**Search over strain along [010] under uniaxial stress for a chosen density of SrCuO2 (Cmcm)**

At which strain along [010] under uniaxial stress does the density of SrCuO2 (Cmcm) come to 5.505 g/cm³, within 0.005 g/cm³? This was answered with HISS calculations in the unnamed plane-wave code. Runs were possible only at -2, -1, 0, +1 and +2 %.

The first run, at 0 %, gave 5.542 g/cm³. The last value came out too high. As stretching a crystal usually lowers its density, the appropriate side was clear, and +1 % produced 5.514 g/cm³. The direction was right, the step too small. The next run, at +2 %, gave 5.488 g/cm³. The search ended without a match. Neighbouring settings +1 % and +2 % bracketed 5.505 g/cm³, yet both missed the tolerance. +1 % came nearest with 5.514 g/cm³, and a straight line between the two results crossed the target near +1.3 %.